For AlB3N4 (Imm2), the task is to tune the pressure until the lattice parameter c is 4.6778 Å, within 0.0010 Å. Each setting is calculated with r2SCAN+D3(BJ)-ATM in the unnamed code. The available settings are 0, 2, 4 and 6 GPa, and any answer must come from this list.

At 0 GPa, the starting point, the result is 4.6859 Å.

Our current value was too high. Physics helps here: pressure usually shortens the lattice parameters. That fixes the side of the next setting, 4 GPa, and the run there gave 4.6708 Å.

The last two runs define a straight line that crosses the target at about 2.1 GPa. At 2 GPa, the closest setting we can use, the result is 4.6780 Å.

The value is within the tolerance, and we stopped the search at this point, after three runs in total.